We have 12 crystals of space group P-42m and want the one whose elastic constant C11 is 143.45 GPa, give or take 9.00 GPa. Each candidate is calculated separately with PET-OMat-S in UPET. Previous calculations have already provided the mean nearest-neighbour distance of all candidates, as shown here:

```
candidate     mean nearest-neighbour distance (Å)
NaLi2HfCuSe4                                 2.59
Al2GaInN4                                    1.96
ScAl2GaN4                                    1.95
ZnIn2S4                                      2.41
ScGaB2N4                                     1.74
B4SbAs2P                                     2.07
In4As2PN                                     2.41
Mn3ZnF8                                      2.10
AlGa2BN4                                     1.76
ZnGa6SiN8                                    1.89
Al5Au4Sn3                                    2.68
Al4As2PN                                     2.17
```

Earlier results for crystals of space group P-42m show that those with a larger mean nearest-neighbour distance mostly have a lower elastic constant C11. That is a useful guide when choosing the next candidate. The first candidate is ScGaB2N4, and its elastic constant C11 comes out at 296.54 GPa. We are above the target, so I chose Al4As2PN, which has a larger mean nearest-neighbour distance (2.17 Å). The calculation gives 134.67 GPa. So this crystal is the one, found after two runs.